The question here is which of 11 crystals that contain silicon has a minimum direct gap of 5.43 eV, within 0.20 eV. I calculated the minimum direct gap for one candidate at a time with mBJ in VASP 6.6.1. Before these calculations, I relaxed the crystal structures with r2SCAN.

For all candidates the mean atomic mass is known beforehand, as shown here.

| candidate | mean atomic mass (u) |
|---|---|
| Cu2HgSiTe4 (I-42m) | 108 |
| Si7GeC8 (F-43m) | 23 |
| NaAlSiO4 (P6_3) | 20 |
| SiGeSnO6 (P2) | 35 |
| KLaSiS4 (P2_1/m) | 48 |
| KAlSiO4 (P6_3) | 23 |
| SiGeSn4O8 (P3m1) | 50 |
| ZrSiGe2O6 (Pmm2) | 36 |
| LuYSi2O7 (C2/c) | 39 |
| Si5SnC6 (P3m1) | 28 |
| MgSiGeSnN4 (Cm) | 37 |

Earlier results for crystals that contain silicon show that those with a higher mean atomic mass mostly have a smaller minimum direct gap, and I used this to guide the choice.

A first calculation for Cu2HgSiTe4 gave 0.52 eV.

To bring the value up, I chose SiGeSn4O8, whose mean atomic mass is lower at 50 u. Its result was 2.06 eV.

With the result too low, a lower mean atomic mass was called for, and NaAlSiO4 (20 u) came next, giving 7.79 eV.

I estimated the required mean atomic mass at about 32 u with a straight line through the last two points. SiGeSnO6, at 35 u, was the closest match left and gave 5.42 eV.

That places the crystal within the tolerance, and the search among the candidates ended there.